# Reaching a target mean nearest-neighbour distance in Na2S (antifluorite) by varying the pressure

The task is to find the pressure that brings the mean nearest-neighbour distance of Na2S (antifluorite) to 2.7741 Å, within 0.0090 Å. Each run is a PBE calculation in ABINIT. Only the settings 0, 2, 4 and 8 GPa are open to us.

We begin at 2 GPa. The result is 2.7964 Å.

So far the value is too high. We know that pressure usually brings the atoms closer together. The search therefore moves to 4 GPa. The result is 2.7508 Å. Consider the neighbours 2 GPa and 4 GPa. One result lies below 2.7741 Å, the other above. Both lie outside the tolerance. The closer of the two is 2 GPa, at 2.7964 Å. Drawing a straight line between them gives about 3.0 GPa for the target.